Selection of a crystal by elastic constant C44 from crystals with the spinel structure that contain sulfur

This search looked for an elastic constant C44 of 39 GPa, within 1 GPa, among 8 crystals with the spinel structure that contain sulfur. The elastic constant C44 was computed candidate by candidate with MACE-MPA-0 in MACE 0.3.16. The table below records the mean nearest-neighbour distance of each candidate, taken from earlier calculations.

```
candidate  mean nearest-neighbour distance (Å)
FeCo2S4                                   2.16
La2CdS4                                   2.72
Lu2CdS4                                   2.61
CaLu2S4                                   2.69
Lu2HgS4                                   2.64
Lu2ZnS4                                   2.48
V2HgS4                                    2.46
Fe2HgS4                                   2.34
```

Earlier data on crystals with the spinel structure that contain sulfur linked a larger mean nearest-neighbour distance with a lower elastic constant C44 in most cases. This relation, limited to crystals with the spinel structure that contain sulfur, directed the search.

Candidate 1, CaLu2S4, gave an elastic constant C44 of 23 GPa.

Since the value fell short of the target, V2HgS4 was chosen for its smaller mean nearest-neighbour distance of 2.46 Å. Its result was 31 GPa.

The result lay below the target. The next candidate, Fe2HgS4, had a smaller mean nearest-neighbour distance (2.34 Å) and gave 39 GPa.

The match was found here, after three runs.